**Crystals of four elements: locating a crystal with a chosen elastic constant C11**

Target: an elastic constant C11 of 108.2 GPa, within 4.0 GPa. Candidates: 13 crystals of four elements. Method: GFN1-xTB in tblite 0.8.0, one candidate per run. The table lists the mean nearest-neighbour distance of each candidate, taken from earlier calculations.

```
candidate          mean nearest-neighbour distance (Å)
AlGa3In2P6 (P3m1)                                 2.44
Al2Ga2SbAs3 (R3m)                                 2.46
AlGa2AsP2 (I-4m2)                                 2.43
Si3Ge3SnC (R3m)                                   2.21
NbW2MoS8 (P-6m2)                                  2.43
Al4SbAsP2 (I-42m)                                 2.40
Si5Ge3SnC3 (P3m1)                                 2.11
B5SbAs2P2 (I-4m2)                                 2.03
In4BiAsP2 (R3m)                                   2.65
LiZr4CuS8 (F-43m)                                 2.41
AlIn2As2P5 (R3m)                                  2.37
In4As2PN (P-42m)                                  2.41
TaSi3Ge3C (P3m1)                                  2.24
```

This trend holds for crystals of four elements in earlier results: a larger mean nearest-neighbour distance mostly means a lower elastic constant C11. It guides the next choice.

We start with TaSi3Ge3C. It gives 143.4 GPa. This is too high, so a crystal with a larger mean nearest-neighbour distance is next: AlIn2As2P5, with 2.37 Å. It gives 107.8 GPa. This crystal is the one sought, and the search stops.